# Finding the biaxial strain in the (010) plane at which In4Te2SeS (Fmm2) reaches a target mean nearest-neighbour distance

I search for the biaxial strain in the (010) plane that brings the mean nearest-neighbour distance of In4Te2SeS (Fmm2) to 2.8219 Å ± 0.0009 Å, calculating with PBEsol in GPAW 26.7.0. I can run calculations only at the following settings: -1, 0, +1 and +2 %.

My first run is at +1 %. It gives 2.8263 Å. So far the result is too high. Because stretching a crystal usually moves its atoms apart, the next run used -1 %. It gives 2.8111 Å.

From a straight line through the last two points, the target lies at roughly +0.4 %. I use 0 % and get 2.8220 Å. This meets the target within the tolerance, which ends the search after three runs.